Using HSE06 in VASP, candidates from 10 films that contain lead are calculated in turn to find an ionisation energy of 5.086 eV, within 0.030 eV. These calculations use structures previously relaxed with PBE.

Each candidate and its band gap, computed earlier:

\begin{tabular}{lrrr}
\hline
candidate & crystal structure & film & band gap (eV) \\
\hline
Sn4PbSe5(100) & I4/mmm & 8.6 Å & 1.300 \\
SnPbSe2(100) & P4/nmm & 8.7 Å & 1.369 \\
SnPbTeS(010) & Cm & 4.4 Å & 1.808 \\
PbSbBrO2(100) & I4mm & 3.9 Å & 3.493 \\
Pb3SeS2(100) & C2/m & 12.9 Å & 1.579 \\
Pb3TeSeS(11-20) & P3m1 & 6.6 Å & 1.176 \\
Pb2TeSe(11-20) & R-3m & 4.5 Å & 1.911 \\
PbSe(110) & rock salt & 13.2 Å & 1.503 \\
MgPbO2(100) & P4/nmm & 9.6 Å & 2.304 \\
Si2PbC3(100) & Imm2 & 9.8 Å & 0.955 \\
\hline
\end{tabular}

For films that contain lead, earlier calculations found a higher ionisation energy mostly where the band gap is larger. The next candidate is picked on that basis.

1. The search begins with Pb2TeSe(11-20), whose ionisation energy is 5.228 eV.
2. The value lies above the target. A smaller band gap is called for, and SnPbTeS(010), at 1.808 eV, gives 5.095 eV.

That matches the target of 5.086 eV within the tolerance. Search done after two runs.